**Finding a crystal with a given Young's modulus among crystals of two elements**

This page records a search among 11 crystals of two elements for a Young's modulus of 56 GPa, with a tolerance of 9 GPa. Each candidate is calculated in turn with SevenNet-l3i5 in SevenNet. We already have the volumes per atom of all the candidates from earlier work:

```
candidate   structure  volume per atom (Å³)
MnS         rock salt                  16.8
LuAu        CsCl type                  22.1
CoPd3      Cu3Au type                  14.5
CuRu3          P4/mmm                  13.6
CoGe        CsCl type                  12.3
PtW3       Cu3Au type                  16.0
Co4Pd            Cmcm                  12.1
HfB2           P6/mmm                  10.0
CaSn3      Cu3Au type                  27.3
NbIr3      Cu3Au type                  15.2
ZrAl3      Cu3Au type                  17.3
```

In earlier work on crystals of two elements, the Young's modulus has generally been lower where the volume per atom is larger, so we pick candidates with that in mind. We start with NbIr3, which gives 290 GPa. Too high, then, so we look for a larger volume per atom and pick CaSn3 (27.3 Å³). The result is 22 GPa. The result is too low. Choosing a smaller volume per atom, we take LuAu, whose volume per atom is 22.1 Å³, and get 59 GPa. That makes this the crystal we were after, and the search is complete.